Search over biaxial strain in its plane for a target minimum direct gap of ZrHfS4 (single layer)

Which biaxial strain in its plane gives ZrHfS4 (single layer) a minimum direct gap of 3.53 eV, within 0.03 eV? Runs with PBE0@PBE in GPAW 26.7.0 settle it. Before the property calculations, each structure was relaxed with r2SCAN. Calculations are limited to the settings 0, +1.5, +3 and +6 %.

The run at +1.5 % comes first and returns 3.11 eV. The value falls short of the target. To find the direction, a second run is made at 0 %. It gives 2.92 eV.

The linear estimate from the last two runs is about +4.8 %, so the next run is at +6 %, the closest available setting: 3.55 eV. The result is close enough to 3.53 eV, and the search ends here.